**Biaxial strain in the (100) plane and the volume per atom of ScTaO4 (Cmc2_1)**

For ScTaO4 (Cmc2_1), the biaxial strain in the (100) plane is varied until the volume per atom reaches 13.4 Å³, within 0.1 Å³. Each value comes from SevenNet-l3i5 in SevenNet. Runs are restricted to -0.8, 0, +0.8 and +1.6 %, and no other settings can be requested.

Starting at 0 %, the result is 13.1 Å³.

The value so far is too low. Since stretching a crystal usually gives it more volume, the next setting is +0.8 %, which gives 13.2 Å³.

The direction was right, the step too short. At +1.6 %, further on, the result is 13.4 Å³.

That is close enough to the target of 13.4 Å³, and no further runs are needed.